# Which of the films that contain potassium meets a set electron affinity

Among 12 films that contain potassium, one with an electron affinity of 3.99 eV, within 0.10 eV, was sought. Candidates were calculated one after another with PBE in VASP. For reference, the candidates' band gaps from earlier calculations were as follows.

```
candidate	crystal structure	film	band gap (eV)
KLaHf2O6(100)	Imm2	5.9 Å	3.386
K2PdAs2(100)	Cmcm	13.2 Å	0.251
KYS2(11-20)	R-3m	8.1 Å	2.529
CsKTe3(110)	Cmc2_1	13.9 Å	0.674
K2Pb2SbP(11-20)	P3m1	6.7 Å	0.527
KF(001)	rock salt	13.5 Å	5.159
CsKCl2(110)	–	9 Å, Cs at the surface	3.974
KGdSeO(11-20)	R3m	7.7 Å	1.929
K2SnTe3(001)	Cmce	13.3 Å	1.211
KLi2PS4(100)	I-42m	16.3 Å	2.404
KScBr4(010)	Cmmm	21.2 Å	2.393
KBiO3(11-20)	R-3c	6.0 Å	0.164
```

Among films that contain potassium, a larger band gap had mostly gone with a smaller electron affinity in earlier results. The search used this as a guide, within films that contain potassium only.

1. The first calculation, for KLaHf2O6(100), returned 1.88 eV.
2. Below target, so the search moved to a smaller band gap: K2SnTe3(001) (1.211 eV) gave 4.04 eV.

This crystal met the target, so the search stopped here.